### Pressure and the maximum zone-centre phonon frequency without LO shift of AlRu (CsCl type)

Search for the pressure that brings the maximum zone-centre phonon frequency without LO shift of AlRu (CsCl type) to 326.2 cm⁻¹, within 1.0 cm⁻¹. The values are calculated with r2SCAN in the unnamed code. Runs can be made only at 0, 2.5, 5 and 10 GPa. Settings in between cannot be run.

The search begins at 0 GPa, with a result of 323.6 cm⁻¹.

A value that is too low at an end setting leaves one direction open. The search takes that direction. 5 GPa gives 337.1 cm⁻¹.

The target lies between the results at 0 GPa and 5 GPa. The next run is at 2.5 GPa, between them. It gives 330.5 cm⁻¹.

Neighbouring settings 0 GPa and 2.5 GPa bracket the target 326.2 cm⁻¹. Both results miss the tolerance. So no available setting works. The nearest result belongs to 0 GPa: 323.6 cm⁻¹. Interpolating linearly gives about 0.9 GPa.